The biaxial strain in the (0001) plane that gives Ge3N4 (P6_3/m) a chosen volume per atom

The volume per atom of Ge3N4 (P6_3/m) should come to 12.568 Å³, within 0.020 Å³. The biaxial strain in the (0001) plane that achieves this is sought with PBE in CP2K. At -1.5, -1, -0.5 and 0 % a run is possible, and at no other setting.

The first run, at 0 %, gives 12.861 Å³.

Because stretching a crystal usually gives it more volume, a value that is too high calls for a move toward -0.5 %. There the result is 12.759 Å³.

From the last two runs, a linear estimate gives roughly -1.44 %. -1.5 % is the nearest setting on offer, and it yields 12.558 Å³.

This lies within the tolerance. Done in three runs.